# The lattice parameter c of ZrAlCu (Imma) as a function of share of Zr replaced by Hf

This exercise finds the share of Zr replaced by Hf giving ZrAlCu (Imma) a lattice parameter c of 7.1770 Å, within 0.0006 Å. All runs are PBEsol calculations in VASP 6.6.1. Only the settings 0, 8.33, 12.5 and 25 % are available for runs.

We start at 0 % and obtain 7.1888 Å. The first result, taken at an end of the range, was too high. This leaves only one direction open. Running with 12.5 % gives 7.1841 Å. The linear estimate from the last two runs is about 31.4 %. We use the closest setting, 25 %, and get 7.1773 Å. The result lies within the tolerance, and the target of 7.1770 Å is met after three runs.